The density of Li2Mn3CoO8 (R3m) should come to 4.660 g/cm³, within 0.006 g/cm³. I search over the biaxial strain in the (0001) plane, with PBEsol in Quantum ESPRESSO. My choice is limited to -1, -0.5, 0, +0.5 and +1 %.

I start at 0 %. It gives 4.606 g/cm³. I need to correct a value that is too low. Given that stretching a crystal usually lowers its density, the setting to try is -0.5 %. It yields 4.633 g/cm³.

The last two points, joined by a straight line, put the target near -1.00 %. Closest available: -1 %. It gives 4.662 g/cm³. This result is within the tolerance, so no further runs are needed.